There are 12 crystals of three elements to choose from. The aim is a band gap of 2.5 eV, within 0.2 eV. Candidates are calculated one after the other with LMBJ in VASP. Before these calculations, the structures were relaxed with another method. That method was r2SCAN. The following table gives one known value per candidate, the mean atomic mass.

\begin{tabular}{lr}
\hline
candidate & mean atomic mass (u) \\
\hline
Al3As2P (I-4m2) & 43.6 \\
SrCd2O3 (Immm) & 60.1 \\
B2CS (I-42d) & 16.4 \\
In2GeTe (I-42d) & 107.5 \\
AlIn2Sb3 (P3m1) & 103.7 \\
ZnBeS2 (Pmc2\_1) & 34.6 \\
LiZnP (half-Heusler) & 34.4 \\
Mg6Te5Se (C2/m) & 71.9 \\
CaZn3O4 (R-3m) & 37.5 \\
Sn6Te5Se (C2/m) & 119.1 \\
Zr3HfO8 (R-3m) & 48.3 \\
CaWS4 (I4\_1/a) & 58.7 \\
\hline
\end{tabular}

For crystals of three elements, earlier results link mean atomic mass and band gap. When the mean atomic mass is higher, the band gap is mostly smaller. This guides the search.

SrCd2O3 is the first candidate. It gives a band gap of 1.8 eV.

The value is too low. We therefore choose a crystal with a lower mean atomic mass. That crystal is Al3As2P, with 43.6 u. It gives 2.2 eV.

A straight line through the last two results puts the target at a mean atomic mass of about 31.2 u. Among the remaining candidates, LiZnP comes nearest, at 34.4 u. It gives 2.0 eV.

The value for LiZnP went away from the target. This contradicts the rule of thumb. The mean atomic mass is only part of the picture. The search goes on from here. Since the result is too low, the next candidate has a lower mean atomic mass. It is B2CS, whose mean atomic mass is 16.4 u. The calculation gives 2.4 eV.

The result lies within the tolerance. So this is the crystal sought.